Screening sulfur-doped crystals for a set value of change in volume per atom

Candidates from a set of 10 sulfur-doped crystals are calculated in turn, with PET-OMat-S in UPET, until one has a change in volume per atom within 0.200 % of 2.250 %.

Values of the distance to the site's neighbours from earlier calculations are given below for all candidates.

```
candidate   crystal structure                                                              defect  mean distance to neighbours (Å)
Si2GeN4                    Pm                                           S-doped, cell of 28 atoms                           2.1970
Al3InAs2P2                 Pm  S-doped, +2.4% biaxial strain in the (001) plane, cell of 32 atoms                           2.5763
Ca2TeSe                P4/mmm                                           S-doped, cell of 32 atoms                           3.0156
Si5GeN8                   I-4                                           S-doped, cell of 28 atoms                           2.1337
YB2C2                  P4/mbm                                           S-doped, cell of 40 atoms                           1.7852
TiMo3C2N2               P-3m1                                           S-doped, cell of 32 atoms                           2.3097
CdSe                 wurtzite                                           S-doped, cell of 36 atoms                           2.5968
Al2SbAs                    Cm                                           S-doped, cell of 24 atoms                           2.5603
MgCdTe2                 P-4m2                                           S-doped, cell of 32 atoms                           2.5754
ZnSiN2                   P3m1                                           S-doped, cell of 36 atoms                           2.0792
```

The choice is guided by earlier results for sulfur-doped crystals. In these, a larger distance to the site's neighbours mostly accompanies a smaller change in volume per atom.

The first candidate is S-doped CdSe. Its change in volume per atom comes out as −0.704 %. The value lies below the target. Next comes S-doped Si5GeN8, which has a smaller distance to the site's neighbours, namely 2.1337 Å, and gives 4.121 %. A straight line through the last two results puts the target at a distance to the site's neighbours of about 2.3133 Å. Of the remaining candidates, S-doped TiMo3C2N2 is nearest, with 2.3097 Å. It gives 2.345 %. This is the crystal sought. The search ends after three runs.